This section asks which of 13 crystals that contain boron reaches a formation energy of -0.550 eV/atom, to within 0.100 eV/atom. Candidates are calculated one by one with PBE+U in VASP 6.6.1. Each candidate's mean atomic mass is already available. The values are given below.

```
candidate            mean atomic mass (u)
GdDyNi2B8 (I4/mmm)                     44
Na3CrB2O6 (P2_1/c)                     20
CrPtB2O6 (R-3)                         36
Li2Mn2B2O7 (P2_1/m)                    20
KFeBO3 (P2_12_12_1)                    26
LaCr3B4O12 (R32)                       27
Mn3BPO7 (Cm)                           27
GdCo4B4 (P4_2/nmc)                     48
Rb3V3B2O12 (P31m)                      31
Li2FeBO4 (Pc)                          18
EuTiB3 (P2_1/m)                        46
Sr2CrB2O7 (P-42_1m)                    30
Fe2Ag2B2O7 (Cc)                        35
```

Within crystals that contain boron, earlier results show a trend. Those whose mean atomic mass is higher mostly have a formation energy that is higher. This trend guides which candidate is taken next.

Li2Mn2B2O7 is calculated first. The result is -2.378 eV/atom. A result that is too low calls for a higher mean atomic mass. The candidate GdDyNi2B8 has 44 u. It yields -0.568 eV/atom. With this result, the target of -0.550 eV/atom is met within the tolerance. The crystal sought has thus been found.